At what biaxial strain in the (0001) plane is the volume per atom of In2AsN (P3m1) 21.933 Å³, to within 0.040 Å³? We find out with PBE calculations in Quantum ESPRESSO. Runs are possible only at -1.5, -0.75, 0, +0.75 and +1.5 %.

The first try uses 0 % and yields 22.164 Å³. Because stretching a crystal usually gives it more volume, a value that is too high calls for a step toward −1.5 %. That run yields 21.739 Å³.

A linear estimate places the target at about −0.82 %. Since −0.75 % is the nearest available setting, the next run uses it and gives 21.952 Å³. That is within the tolerance. The search ends after three runs.

The table below lists all runs in the order in which they were made.

```
strain (%),volume per atom (Å³)
0,22.164
-1.5,21.739
-0.75,21.952
```